The biaxial strain in the (0001) plane at which Zr3Si3N8 (R3) attains a prescribed band gap

At which biaxial strain in the (0001) plane does Zr3Si3N8 (R3) reach a band gap of 2.881 eV, within 0.009 eV? This is answered with r2SCAN calculations in VASP 6.6.1. Only the settings -2.4, -1.2, 0, +1.2 and +2.4 % are available for calculation.

At −2.4 %, the first run yields 2.957 eV. At the starting setting, which lies at one end of the range, the value came out too high. All remaining candidates lie on one side of this setting. Of these, −1.2 % was run next. Its result is 2.899 eV.

The target has not yet been reached in this direction. The next run is at +1.2 % and gives 2.834 eV. A linear estimate gives about −0.5 %. The nearest setting that can be used is 0 %. It gives 2.854 eV. The search stops at the neighbouring settings −1.2 % and 0 %. The target of 2.881 eV lies between the two results. Neither of them is within the tolerance. We report −1.2 % as the closest, with 2.899 eV. A straight-line estimate between the two gives about −0.7 %.